Searching crystals of space group C222 for a wanted maximum zone-centre phonon frequency without LO shift

Our aim was to find a candidate among 10 crystals of space group C222 with a maximum zone-centre phonon frequency without LO shift within 9.0 cm⁻¹ of 260.2 cm⁻¹. The calculations were done one crystal at a time in UPET with PET-MAD-S 1.6. The table below lists the volume per atom of each candidate, taken from earlier calculations.

| candidate | volume per atom (Å³) |
|---|---|
| Ta2WGe6 | 15.58 |
| NbGa6W2 | 15.47 |
| Sr2YTaF12 | 14.06 |
| AuPtSn8 | 24.83 |
| Ti2TaGe6 | 15.80 |
| Ti2VGe6 | 15.27 |
| AuHgSn8 | 26.44 |
| Al8Cu3Ru | 14.86 |
| In5Pb3 | 28.45 |
| Nb2WGe6 | 15.73 |

Earlier results for crystals of space group C222 show that those with a larger volume per atom mostly have a lower maximum zone-centre phonon frequency without LO shift. We used this to guide which candidate to try.

We started with Ti2VGe6, which gives 292.1 cm⁻¹. This is higher than we want, so we went to Nb2WGe6, whose volume per atom of 15.73 Å³ is larger. We get 262.8 cm⁻¹. So this is the crystal we were looking for.